### Finding the pressure at which BN (P6_3/mmc) has a desired minimum direct gap

To establish the pressure at which the minimum direct gap of BN (P6_3/mmc) equaled 4.17 eV to within 0.01 eV, a series of LDA calculations was run in GPAW 26.7.0 with local orbitals. Structural relaxation had been performed beforehand with r2SCAN+rVV10. Only the settings 0, 2, 4 and 8 GPa were available for the calculations.

A first calculation was performed at 2 GPa and yielded 4.31 eV. The result exceeded the target. Since one run could not indicate the direction, a further run followed at 4 GPa, which gave 4.24 eV.

The previous step moved toward the target without reaching it. A run further along, at 8 GPa, yielded 4.17 eV. With this value within the tolerance, the search ended.

For reference, the complete set of runs is tabulated below in the order of execution.

```
pressure (GPa)  minimum direct gap (eV)
2                                  4.31
4                                  4.24
8                                  4.17
```